This search targets a density of 4.439 g/cm³, within 0.010 g/cm³, for Si4Ge5Sn (R3m), varying the biaxial strain in the (0001) plane. All runs use PBEsol in VASP. Calculations are available only at the following settings: -2, -1, 0, +1 and +2 %.

The search starts at 0 %, with a result of 4.373 g/cm³. It is known that stretching a crystal usually lowers its density. As the value was too low, the search moved to -1 %, and the result was 4.440 g/cm³. The deviation from the target is within the tolerance. The search therefore ends.